# Finding a crystal with a target shear modulus among crystals that contain indium

This search runs through 12 crystals that contain indium, one PET-MAD-S 1.6 calculation in UPET at a time, until a shear modulus of 112 GPa, within 4 GPa, turns up.

From earlier calculations, the mean nearest-neighbour distance of each candidate is known. The values are as follows.

```
candidate,mean nearest-neighbour distance (Å)
AlGaIn2Sb4 (Pmm2),2.717
YInN2 (R-3m),2.374
InP (wurtzite),2.555
CaLiIn2 (F-43m),3.139
ScGaIn4N6 (Cm),2.058
GaIn4N5 (R-3m),2.272
In5Ag2 (C2/m),3.091
Sc2AlIn3N6 (C2/m),2.175
LiIn2Ir (Heusler),2.804
Al2GaIn3As4P2 (Pm),2.472
Ga3In2SbAs4 (R3m),2.526
Al2InB3N6 (Cm),1.658
```

Earlier data on crystals that contain indium suggest that the mean nearest-neighbour distance and the shear modulus move apart: a larger mean nearest-neighbour distance mostly comes with a lower shear modulus. The choice of candidates follows this.

First up is InP, yielding 30 GPa. Too low. We turn to Al2InB3N6, whose mean nearest-neighbour distance is smaller at 1.658 Å, and obtain 112 GPa. This is the crystal the search is after, found after two runs.